Setting the density of GaInO3 (P6_3/mmc) through the strain along [0001] under uniaxial stress

At what strain along [0001] under uniaxial stress does the density of GaInO3 (P6_3/mmc) reach 6.40 g/cm³, to within 0.01 g/cm³? This is answered with a series of PBE calculations in CP2K 2026.2. The workflow supports runs at the following settings only: -1.5, 0, +1.5 and +3 %.

At +1.5 %, the initial run yields 6.32 g/cm³. At this point the result is too low. It is known that stretching a crystal usually lowers its density, so the search moves to −1.5 %, obtaining 6.40 g/cm³. With this value inside the tolerance, the workflow finishes.